Among 12 crystals that contain zinc, the aim is one with a shear modulus of 27.8 GPa, within 0.7 GPa. Candidates are calculated one after another with Stillinger-Weber in LAMMPS.

The mean nearest-neighbour distance for each candidate, from earlier calculations:

| candidate | structure | mean nearest-neighbour distance (Å) |
|---|---|---|
| Zn2Cd4Se3S3 | Pm | 2.472 |
| ZnHg2Te2Se | Imm2 | 2.648 |
| ZnCdHgS3 | Imm2 | 2.442 |
| Zn2Hg4Te3S3 | Pm | 2.535 |
| ZnCdTe2 | Cm | 2.685 |
| Zn3CdTe2SeS | P3m1 | 2.524 |
| Zn2CdS3 | P6_3mc | 2.364 |
| ZnHg7Te5Se3 | R3m | 2.683 |
| Zn2CdTe2S | Cm | 2.498 |
| ZnCd2Se2S | I-4m2 | 2.504 |
| Zn3Cd2Se4S | R3m | 2.456 |
| Zn5Cd3S8 | Pm | 2.374 |

In earlier results for crystals that contain zinc, the shear modulus was mostly lower where the mean nearest-neighbour distance was larger. I took this as the guide for the search. The first candidate is Zn5Cd3S8, with a shear modulus of 35.9 GPa. Too high. I moved to a larger mean nearest-neighbour distance with Zn2CdTe2S (2.498 Å), which gives 28.0 GPa. That meets the target of 27.8 GPa, and the search stops after two runs.